Searching crystals of four elements for a wanted maximum zone-centre phonon frequency without LO shift

The goal here is to find, among 11 crystals of four elements, one with a maximum zone-centre phonon frequency without LO shift of 304.79 cm⁻¹, within 20.00 cm⁻¹. Candidates were calculated one after another with PBEsol in GPAW 26.7.0. For reference, here is the bulk modulus of every candidate, taken from previous calculations.

```
candidate           bulk modulus (GPa)
Zn4TeSe2S (Pmm2)                 64.33
TiTaAlW (P4mm)                  177.13
SrCdAsBr (Pmm2)                  20.04
SrLi3GaTe4 (P-43m)               31.86
In4SeC2S (I-4)                   83.87
Ti2GeSnO8 (Cmm2)                222.44
ZnPb2Te2S (P-3m1)                55.58
CsSr2AsI2 (P-6m2)                23.02
Si3GeSnC3 (Cm)                  149.68
Ca4SbAsO (I4mm)                  54.72
GaCuHg2Te4 (I-4)                 48.84
```

The choice is guided by earlier results for crystals of four elements. In these, crystals with a higher bulk modulus mostly also have a higher maximum zone-centre phonon frequency without LO shift. A first calculation for SrCdAsBr yields a maximum zone-centre phonon frequency without LO shift of 220.89 cm⁻¹. Too low, so we looked for a higher bulk modulus. The choice is GaCuHg2Te4, whose bulk modulus is 48.84 GPa, and the result is 205.92 cm⁻¹. Here GaCuHg2Te4 moved the result away from the target, against expectation from the rule of thumb. The bulk modulus alone does not settle it, and we go on. Since the value is too low, the next candidate should have a higher bulk modulus. That is In4SeC2S, at 83.87 GPa, and it yields 619.84 cm⁻¹. A linear estimate from the last two results points to a bulk modulus near 57.21 GPa. The closest remaining candidate is ZnPb2Te2S, at 55.58 GPa, which yields 193.25 cm⁻¹. A straight line through the last two results puts the target at a bulk modulus of about 62.98 GPa. Of the crystals left, Zn4TeSe2S comes nearest (64.33 GPa), and it gives 288.32 cm⁻¹. This crystal is the one we were looking for, so the search stops here.